## Ionisation energy of Mg5Te3Se2 (C2/m) as a function of thickness of a film with (100) faces

The aim is to find the thickness of a film with (100) faces at which Mg5Te3Se2 (C2/m) has an ionisation energy of 5.360 eV, within 0.010 eV. Method: r2SCAN in VASP 6.6.1. Calculations can be done at 4.6, 9.2, 13.7 and 18.3 Å and at no other setting.

Starting at 9.2 Å gives 5.425 eV.

The value is above the target. With one run the direction is unknown, so a second run follows at 4.6 Å. It gives 5.583 eV.

The last step went the wrong way. The next run goes to the other side, at 13.7 Å, and gives 5.423 eV.

Right direction, too short a step. The next run goes on to 18.3 Å and gives 5.366 eV.

This meets the target of 5.360 eV within the tolerance, and the search ends after four runs.